This memo records a search for the biaxial strain in the (010) plane at which Al3GaInP5 (Imm2) reaches a volume per atom of 22.3 Å³, give or take 0.1 Å³. All runs use PET-OMat-S in UPET 0.3.1. My runs are limited to -2.4, -1.2, 0, +1.2 and +2.4 %.

My first setting was 0 %, which gives 21.9 Å³.

It is known that stretching a crystal usually gives it more volume. The value I have is too low, so I stepped to +2.4 % on the appropriate side and obtained 22.7 Å³.

A linear estimate from the last two points puts the target near +1.2 %. I ran the closest setting, +1.2 %, and got 22.3 Å³.

This meets the target: at +1.2 % the result is 22.3 Å³. The search took three runs.